**Biaxial strain in the (001) plane as a control parameter for the minimum direct gap of BiSbS3 (C2)**

For BiSbS3 (C2), the biaxial strain in the (001) plane is sought at which the minimum direct gap comes to 1.826 eV, with a tolerance of 0.007 eV. The runs are HSE06@PBE calculations performed in GPAW. The crystal structures used here had previously been relaxed with PBEsol. Runs can be performed at 0, +1, +2 and +3 % and at no other settings.

The search begins at +2 %, where the value is 1.912 eV.

This exceeds the target. To establish which way the value changes, a second run is made at 0 %, with the result 1.830 eV.

With this result inside the tolerance, the search ends.